Our candidates are 9 crystals of three elements. The goal is a maximum zone-centre phonon frequency without LO shift of 159 cm⁻¹, within 20 cm⁻¹. Each calculation uses PBE in VASP and covers one crystal. From earlier calculations, each candidate has a known bulk modulus. The table collects them.

```
candidate          bulk modulus (GPa)
ZnBeS2 (P-4m2)                     81
Al2InN3 (Immm)                    210
SrTiO3 (R3m)                      129
ScHfRu2 (P4/mmm)                  168
Cs2IF (R-3m)                       12
CsKTe3 (Cmc2_1)                    11
Zn5Te3Se2 (R3m)                    48
ZnCdTe2 (P3m1)                     38
TiMoN2 (P6_3/mmc)                 305
```

Among crystals of three elements, a higher bulk modulus mostly goes with a higher maximum zone-centre phonon frequency without LO shift, according to earlier results. That helps us pick the next candidate.

The first candidate is Cs2IF. Its maximum zone-centre phonon frequency without LO shift comes out as 128 cm⁻¹.

This is too low, so we go to a crystal with a higher bulk modulus. That is ZnCdTe2, with 38 GPa. Its result is 164 cm⁻¹.

So the search ends here, after two runs. This is the crystal we wanted.